## Searching films that contain mercury for a wanted work function

Which of 11 films that contain mercury has a work function of 4.477 eV, within 0.090 eV? I calculated the work function for one candidate at a time, using PBE in the unnamed plane-wave code. For each candidate, the mean nearest-neighbour distance is known from previous calculations:

```
candidate,crystal structure,film,mean nearest-neighbour distance (Å)
SrAg2Hg(001),Cmcm,11.3 Å,2.954
NaHg2(10-11),P6/mmm,10.7 Å,3.090
Ti2AlHg(110),–,"8 Å, Hg at the surface",2.825
Au9HgSn2(100),C2,8.7 Å,2.804
FeHgPt2(110),P4/mmm,4.1 Å,2.667
ZnHgPd2(101),–,"9 Å, Hg at the surface",2.642
MgHgS2(110),P4/mmm,8.1 Å,2.644
Ba4CdHgSn2(10-10),R-3m,5.2 Å,3.428
GaHg2PtPb2(11-20),R-3m,9.5 Å,2.861
Sr3Hg2(100),P4/mbm,4.6 Å,3.304
TiCo2Hg(110),Heusler,8.6 Å,2.444
```

In earlier results for films that contain mercury, the work function was mostly smaller where the mean nearest-neighbour distance was larger. I took this as the guide for the search.

For Sr3Hg2(100), the first candidate, the result is 2.721 eV. That is too low, so the next candidate has a smaller mean nearest-neighbour distance: FeHgPt2(110), at 2.667 Å. It gives 4.873 eV. A linear estimate through the last two results puts the mean nearest-neighbour distance at about 2.784 Å. The nearest remaining crystal, Au9HgSn2(100) at 2.804 Å, gives 4.471 eV. This crystal is the one being sought, so the search ends after three runs.